Using VASP 6.6.1 with PW91, we search for the biaxial strain in the (001) plane that brings the density of Pb2SO5 (C2/m) to 6.802 g/cm³ within 0.010 g/cm³. The accessible settings are restricted to -1, 0, +1 and +2 %.

At 0 %, the result is 6.711 g/cm³. The value is too low. Since stretching a crystal usually lowers its density, the next setting is -1 %, which gives 6.796 g/cm³. This satisfies the tolerance, and the search is complete after two runs.